**The maximum zone-centre phonon frequency without LO shift of HfN (rock salt) as a function of strain along [001] under uniaxial stress**

For HfN (rock salt), we need the strain along [001] under uniaxial stress at which its maximum zone-centre phonon frequency without LO shift comes to 591 cm⁻¹ within 4 cm⁻¹. We find it with PBE runs in GPAW. We can run at -3, -2, -1 and 0 % only.

Starting at -1 %, the calculation yields 530 cm⁻¹. This lies below the target. A second run at 0 % sets the direction and gives 500 cm⁻¹.

Linearly, the last two runs point to about -3.0 %. Running at -3 %, the nearest available, yields 590 cm⁻¹. This lies within the tolerance of the target, so the search ends after three runs.